Calculations with HSE06@PBE in GPAW were made for one candidate after another, to find among 10 crystals that contain arsenic one with a band gap of 0.9 eV within 0.1 eV. The geometries used here came from an earlier relaxation with PBE. Each candidate was listed with its mean atomic mass, which was known beforehand.

```
candidate      structure  mean atomic mass (u)
CaBe2AsP            C2/m                    33
Sr4LiGaAs4            Cm                    73
Al2Ga3InAs6           C2                    69
GaB2As3             Imm2                    53
AgAu3As4O12           C2                    60
NbPbAsO6            P312                    52
ZnAs                Pbca                    70
AsH4F             P6_3mc                    16
Al4SbAs3              Cm                    57
Al2Ga2InSbAs4         Cm                    73
```

The choice of candidates followed earlier results for crystals that contain arsenic, in which a higher mean atomic mass mostly came with a smaller band gap.

CaBe2AsP was calculated first and gave 1.3 eV. This was too high, so a crystal with a higher mean atomic mass came next: NbPbAsO6, with 52 u. It gave 2.6 eV. The result for NbPbAsO6 moved away from the target, against the rule of thumb, so the mean atomic mass was not all that counted. The search went on. A result that high called for a higher mean atomic mass. The next candidate, Sr4LiGaAs4, with a mean atomic mass of 73 u, gave 0.6 eV. Following a straight line through the two latest results, the target lay at a mean atomic mass of about 70 u. ZnAs, at 70 u, was the nearest of those left and gave 0.9 eV. This was the crystal that had been looked for, and the search ended.